This search goes through 10 crystals that contain phosphorus for a density of 7.481 g/cm³, within 0.200 g/cm³. r2SCAN calculations in VASP treat one candidate at a time.

Known mean atomic mass of the candidates:

| candidate | mean atomic mass (u) |
|---|---|
| Pt2P (antifluorite) | 140.38 |
| Li4PbP2 (R-3m) | 42.42 |
| LuYP4C4 (P4/m) | 43.58 |
| Al4AsP3 (Pm) | 34.47 |
| AlBPN (R3m) | 20.69 |
| Al3SbAsP (Pmm2) | 51.43 |
| Al2AsP (Pmc2_1) | 39.96 |
| Na6AsPO8 (P23) | 23.24 |
| Cs2PbPBr (Cmmm) | 116.78 |
| Sr2Pd4SbAs2P (P4mm) | 90.35 |

Earlier results for crystals that contain phosphorus show that those with a higher mean atomic mass mostly have a higher density. This guides the choice of candidate. First: LuYP4C4. Result: 4.658 g/cm³. Too low. Next comes Sr2Pd4SbAs2P, with a higher mean atomic mass of 90.35 u. Result: 7.400 g/cm³. A match. Search finished after two runs.